A crystal of specified formation energy from crystals of three elements

PBE+U calculations in VASP 6.6.1, one candidate at a time, seek a formation energy of -2.33 eV/atom (within 0.08 eV/atom) among 9 crystals of three elements.

Already known for all candidates is the mean atomic mass:

| candidate | structure | mean atomic mass (u) |
|---|---|---|
| Eu10Au3Ru | P6_3/mmc | 158.0 |
| Li5GdO4 | Pmmn | 25.6 |
| CsCo2F5 | Imma | 43.2 |
| Ni3SiO5 | P4/nmm | 31.6 |
| Eu3Dy2Rh3 | P6_3/mcm | 136.2 |
| K2Co2F7 | C2 | 29.9 |
| EuTmB12 | P4/mmm | 32.2 |
| EuPt2B2 | C2/c | 112.7 |
| KCr2O4 | Pnma | 29.6 |

Earlier results for crystals of three elements show that a higher mean atomic mass mostly goes with a higher formation energy. This guides the choice among the candidates.

1. For EuPt2B2, the first candidate, the formation energy is -0.60 eV/atom.
2. Since the value is too high, the search moves to a lower mean atomic mass: Li5GdO4 (25.6 u), giving -2.38 eV/atom.

The value falls inside the tolerance, so the search stops with this crystal.